This search looks for the pressure that gives VMoSe2S2 (P-6m2) a mean nearest-neighbour distance of 2.4220 Å, within 0.0010 Å. All runs use PBE+D3(BJ) in GPAW. Runs can only be done at the following settings: 0, 1.5, 3 and 4.5 GPa.

At 4.5 GPa, the first calculation gives 2.4180 Å. We know that pressure usually brings the atoms closer together. With the current value too low, that points toward 3 GPa, which comes out at 2.4242 Å. No setting hits the target here. 3 GPa and 4.5 GPa sit next to each other and their results bracket 2.4220 Å, yet both miss the tolerance. The nearest one is 3 GPa, at 2.4242 Å, and interpolating linearly between them puts the target at roughly 3.5 GPa.